Goal: find the biaxial strain in the (001) plane that gives Ti3Al2Cu2 (I4mm) a mean nearest-neighbour distance of 2.6200 Å, to within 0.0006 Å. Each run is a PBEsol calculation in VASP. The available settings are -4.5, -3, -1.5 and 0 %. No other settings can be run.

First run: -4.5 %, giving 2.6077 Å. The value so far is too low. Since stretching a crystal usually moves its atoms apart, the next setting is -3 %. It gives 2.6104 Å.

Still short of the target. We go on to -1.5 %, which gives 2.6146 Å. A linear estimate from the last two runs points to about +0.4 %. We run the nearest setting, 0 %, and get 2.6200 Å. That matches 2.6200 Å within the tolerance, and the search is done.